A search was made for the share of Au replaced by Cu that brought the volume per atom of ScAu (CsCl type) to 17.2 Å³, within 0.1 Å³, using calculations with PBEsol in Quantum ESPRESSO. Only the settings 0, 25, 50, 75 and 100 % were accessible to the calculations.

At 100 %, the initial calculation yielded 16.5 Å³.

Because the opening run sat at an extreme of the range and its result fell short of the target, the search continued from the one side left open. Setting 50 % was tried next and yielded 17.8 Å³.

A linear estimate put the target at approximately 73 %. The closest setting that could be used was 75 %, where the result was 17.2 Å³.

This value satisfied the tolerance set for the target, and the search finished after three runs in total.